**Finding a wanted transverse speed of sound among crystals that contain mercury**

Which of 8 crystals that contain mercury reaches a transverse speed of sound of 1.283 km/s, within 0.020 km/s? r2SCAN calculations in GPAW 26.7.0 test one candidate at a time. Already known for all candidates is the mean atomic mass:

| candidate | structure | mean atomic mass (u) |
|---|---|---|
| Hg2TeSe | R3m | 152 |
| HgCdSe2 | P3m1 | 118 |
| LiHg | CsCl type | 104 |
| Zn3HgSe4 | P3m1 | 89 |
| Zn2Hg2SeS3 | Pmm2 | 88 |
| ZnHgSeS | Pmm2 | 94 |
| HgS | wurtzite | 116 |
| Zn3HgTe4 | P3m1 | 113 |

Earlier results for crystals that contain mercury show that a higher mean atomic mass mostly goes with a lower transverse speed of sound, which guides the choice.

Zn3HgTe4 comes first. Its transverse speed of sound is 1.841 km/s.

To come down, the next choice is Hg2TeSe, whose mean atomic mass of 152 u is higher. It gives 1.286 km/s.

Hg2TeSe meets the target with 1.286 km/s, after two runs.